Reaching a target band gap in Mg2GeSnO6 (R3) by varying the biaxial strain in the (11-20) plane

The aim is to find the biaxial strain in the (11-20) plane at which the band gap of Mg2GeSnO6 (R3) reaches 3.94 eV, within 0.03 eV. Calculations with HSE06@PBE in GPAW are used to answer this. All crystals were first relaxed with PBE, and the calculations were then performed on the relaxed structures. Runs can be performed at -2, -1, 0, +1 and +2 %, and at no settings in between.

We start at 0 %, where the calculation yields 3.82 eV. As the result is too low and the direction of change is not yet known, we try +1 % next and obtain 3.66 eV. A straight line through the last two runs reaches the target at about -0.8 %. The nearest available setting is -1 %, which gives 3.94 eV. That value is close enough to the target of 3.94 eV, and no further runs are needed.

The runs discussed above are summarized below, listed in the sequence in which they were made.

```
strain (%)  band gap (eV)
0                    3.82
1                    3.66
-1                   3.94
```